Matching an effective electron mass specification within crystals that contain phosphorus

To find which of 10 crystals that contain phosphorus reaches an effective electron mass of 0.337 mₑ (within 0.010 mₑ), candidates were run one by one with r2SCAN+D3(BJ) in the unnamed plane-wave code. Earlier calculations give the minimum direct gap for every candidate, as listed below.

| candidate | minimum direct gap (eV) |
|---|---|
| CuAu2PS4 (I-4) | 0.8 |
| AlGa2In3P6 (P31m) | 1.5 |
| ZnP2 (Pna2_1) | 2.0 |
| AlGa2BP4 (Pmm2) | 1.8 |
| B2PN (P-6m2) | 0.6 |
| B3PN2 (Amm2) | 1.2 |
| Al7As6P (R3) | 2.4 |
| MgP2O6 (C2/m) | 6.2 |
| Ga7As6P (R3) | 1.3 |
| Cs4CdAsP (R3m) | 1.3 |

As earlier results for crystals that contain phosphorus show, a larger minimum direct gap usually means a larger effective electron mass. Candidates are chosen with this in mind.

1. The first candidate is ZnP2, and its effective electron mass comes out as 0.480 mₑ.
2. Too high. Moving to a smaller minimum direct gap, the next candidate is B2PN (0.6 eV), which gives 0.119 mₑ.
3. Too low. Moving to a larger minimum direct gap, the next candidate is AlGa2BP4 (1.8 eV), which gives 0.342 mₑ.

The crystal meets the requirement, so no further candidates are checked. Total: three runs.